# Finding the biaxial strain in its plane that gives TaS2 (single layer) a chosen minimum optical phonon frequency

The target is a minimum optical phonon frequency of 209 cm⁻¹ for TaS2 (single layer), with a tolerance of 1 cm⁻¹. Runs with PBE in VASP are made at different values of the biaxial strain in its plane until it is met. Calculations are available only at 0, +1, +2 and +4 %.

A first run at 0 % gives 218 cm⁻¹. The first run used an extreme setting, and its value was too high. Only settings on one side therefore remain. The next run uses +1 %. It gives 214 cm⁻¹. The last two runs define a straight line that meets the target at roughly +2.2 %. The setting +2 % lies closest to this. It gives 209 cm⁻¹. This result is within the tolerance. No further run is needed.